Here the question is which of 14 crystals that contain tantalum has a formation energy of -0.63 eV/atom, within 0.04 eV/atom. To answer it, I calculate the formation energy with rVV10 in Quantum ESPRESSO, one crystal at a time. The following list shows the mean atomic mass of all candidates, which is available before the search begins.

| candidate | structure | mean atomic mass (u) |
|---|---|---|
| Ta2GaC | P6_3/mmc | 111 |
| Ta2WN3 | P-6 | 98 |
| Ta2Sn2TeSeS6 | P3m1 | 83 |
| TaWS4 | P-3m1 | 82 |
| Ta2NbN3 | P-6 | 83 |
| TaWSe4 | P-3m1 | 113 |
| TaW7 | Im-3m | 183 |
| TaC | P3m1 | 96 |
| Ta2NbWTe3Se2S3 | P3m1 | 106 |
| TaNbS4 | P-6m2 | 67 |
| Ta2VN3 | P-6 | 76 |
| TaWTe4 | P-3m1 | 146 |
| Ta2Nb2Te3Se2S3 | P3m1 | 99 |
| Ta2MoN3 | P-6 | 83 |

For crystals that contain tantalum, earlier results suggest that the formation energy is mostly higher where the mean atomic mass is higher. I let this guide the search. For Ta2GaC, the first crystal I calculate, the result is -0.47 eV/atom. Too high, so the next candidate should have a lower mean atomic mass. I pick Ta2Nb2Te3Se2S3, with 99 u, which gives -0.72 eV/atom. From the last two results, a straight line suggests a mean atomic mass near 103 u. I take Ta2NbWTe3Se2S3, the nearest of those left at 106 u, and obtain -0.62 eV/atom. So this is the crystal the search was after, and I stop here.